My aim was to find the biaxial strain in the (0001) plane for which the density of Cd2PbSe2S (P-3m1) comes to 6.95 g/cm³ with an accuracy of 0.02 g/cm³. I did this with PBE in the unnamed code. Only 0, +1.2, +2.4 and +3.6 % could be used as settings in my runs.

My first run, at 0 %, gave 7.01 g/cm³.

The value so far was too high. Since stretching a crystal usually lowers its density, I moved to +1.2 %, which gave 6.92 g/cm³. So the search ended here. The settings 0 % and +1.2 % are next to each other, and their results bracket 6.95 g/cm³ without either being close enough. I report +1.2 % as the closest, with 6.92 g/cm³. Drawing a straight line between the two results, I estimate that the target would be reached at about +0.8 %.